There are 10 crystals of space group R3m to choose from. The aim is a density of 5.22 g/cm³, within 0.08 g/cm³. Candidates are calculated one after the other with CHGNet 0.3.0 in the chgnet package.

The following table gives one known value per candidate, the mean atomic mass.

```
candidate    mean atomic mass (u)
MgCdTe2                     97.98
ScGaN2                      35.67
Ga4As3N                     64.71
B5As2P2N                    27.98
GaAuTeS                    106.59
AlGa3In3Sb7                102.35
Li3Ag3Sn2                   72.73
Al2Ga2Sb3As                 79.20
In2SbAs                    106.58
ZnHgS2                      82.52
```

Earlier results for crystals of space group R3m help here. In them, mean atomic mass and density mostly increase together. The choice of candidate follows from this. The search begins with B5As2P2N, which gives 4.04 g/cm³. Since the result is too low, the next candidate has a higher mean atomic mass. It is Ga4As3N, whose mean atomic mass is 64.71 u. The calculation gives 5.25 g/cm³. This crystal meets the target within the tolerance. No further candidates are needed.